### Searching over the pressure for a target density in PdPt3Si2Ge2 (Pm)

At what pressure does the density of PdPt3Si2Ge2 (Pm) reach 12.1 g/cm³, to within 0.1 g/cm³? We answer this with calculations using PET-OMat-S in UPET 0.3.1. The runs are restricted to 0, 2, 4 and 8 GPa, and no other settings can be used.

Starting at 2 GPa, we obtain 11.7 g/cm³. The value so far is too low. Since pressure raises the density, the next setting should be 8 GPa, which gives 12.1 g/cm³. As this falls within the tolerance, we stop the search, having made two runs in total.